**Finding the strain along [100] under uniaxial stress at which Si5GeN8 (Pm) reaches a target uniaxial stress**

This section seeks the strain along [100] under uniaxial stress that brings the uniaxial stress of Si5GeN8 (Pm) to -1.4 GPa, within 0.3 GPa. The calculations are done with GFN1-xTB in tblite 0.8.0. Only the settings -1.6, -0.8, +0.8 and +1.6 % were available for the runs.

The first run, at +0.8 %, gives 1.6 GPa.

It is known that more stretching needs more tensile stress. With the present value too high, the next run therefore uses -1.6 %, which yields -3.1 GPa.

According to a linear estimate from the last two runs, the target lies near -0.73 %. The closest available setting, -0.8 %, gives -1.6 GPa.

Since this result is close enough to the target of -1.4 GPa, the search ends.

The complete set of runs, arranged in the order in which they were made, is given in the table that follows.

| strain (%) | uniaxial stress (GPa) |
|---|---|
| 0.8 | 1.6 |
| -1.6 | -3.1 |
| -0.8 | -1.6 |